A computational search of films that contain lead for a specified band gap

Using r2SCAN in the unnamed code, we calculate the band gap of 13 films that contain lead in sequence until one reaches 1.91 eV within 0.10 eV.

For each candidate, the mean nearest-neighbour distance is known from earlier calculations and is listed below.

| candidate | crystal structure | film | mean nearest-neighbour distance (Å) |
|---|---|---|---|
| MgPb(11-20) | R-3m | 8.9 Å | 3.05 |
| CuPbAsO4(001) | P-1 | 15.0 Å | 1.82 |
| SnPbO3(110) | Cmcm | 6.2 Å | 2.07 |
| SrZrTiPbO6(100) | I-4 | 5.7 Å | 1.98 |
| Ba6Sn3Pb3Se4O14(100) | – | 9 Å, Se at the surface | 2.25 |
| SnPbTeS(11-20) | R3m | 8.8 Å | 2.74 |
| TlPbI3(110) | Cmcm | 13.1 Å | 3.18 |
| Pb2TeSe(001) | C2/m | 14.5 Å | 2.99 |
| PbSe(001) | rock salt | 9.4 Å | 2.99 |
| Pb2SeS(110) | P4mm | 12.3 Å | 2.77 |
| YScPb(100) | I4/mmm | 9.0 Å | 3.12 |
| WPbO4(001) | I4_1/a | 9.0 Å | 1.91 |
| Ti5Pb2Sb8(101) | – | 11 Å, Pb at the surface | 2.79 |

Prior data on films that contain lead link a larger mean nearest-neighbour distance with a smaller band gap in most cases. This relation directs the search.

1. The first candidate is SnPbTeS(11-20), with a band gap of 1.14 eV.
2. The value is too low. Next comes Ba6Sn3Pb3Se4O14(100), with a smaller mean nearest-neighbour distance of 2.25 Å, giving 0.17 eV.
3. Ba6Sn3Pb3Se4O14(100) departs from the rule of thumb, as its result lies further from the target. Factors beyond mean nearest-neighbour distance play a role. Since the value lies below the target, we choose CuPbAsO4(001), a crystal with a smaller mean nearest-neighbour distance (1.82 Å). It returns 1.85 eV.

After three runs, this crystal is identified as the one sought.